The target is a shear modulus of 70.00 GPa, with a tolerance of 3.00 GPa. We compute candidates from 9 crystals of the CsCl type one after the other, using PBEsol in VASP.

We take the volume per atom of each candidate from earlier calculations and collect it in the table below.

```
candidate  volume per atom (Å³)
CrW                        13.4
CePt                       21.5
GaNi                       11.9
VW                         14.2
GaFe                       11.6
SrCa                       45.4
HfV                        17.3
CaPd                       20.9
CsBr                       38.3
```

Among crystals of the CsCl type, a larger volume per atom has mostly gone together with a lower shear modulus in earlier results, and the search makes use of this. Candidate one is HfV, which yields 25.29 GPa. The result lies below the target. We move to a smaller volume per atom and choose GaFe (11.6 Å³), which yields 91.30 GPa. A straight line through the last two results puts the target at a volume per atom of about 13.4 Å³. Among the remaining candidates CrW comes nearest (13.4 Å³), and it gives 137.44 GPa. The rule of thumb fails for CrW, so more than the volume per atom matters here. We go on with the search. To lower the result, we pick VW, whose volume per atom is larger at 14.2 Å³. The calculation gives 70.09 GPa. With its value inside the tolerance around the target of 70.00 GPa, this crystal completes the search after four runs.